For CsKICl (P4/mmm), the pressure is to be found at which the lattice parameter a equals 4.98 Å within 0.01 Å. To this end, a series of calculations is performed in GPAW with PBEsol+D3. Runs were possible at 0, 0.5, 1 and 2 GPa only, and the discussion below is confined to these settings.

At 0 GPa, the initial calculation yields a value of 5.10 Å. At 0.5 GPa, the calculation gives 5.03 Å. This setting was selected because the preceding value was too high and because pressure usually shortens the lattice parameters. From the last two runs, a linear estimate gives about 0.86 GPa. Of the available settings, 1 GPa lies closest, and it yields 4.98 Å. As this value is within the tolerance of the target, the search is concluded, having required three runs in total.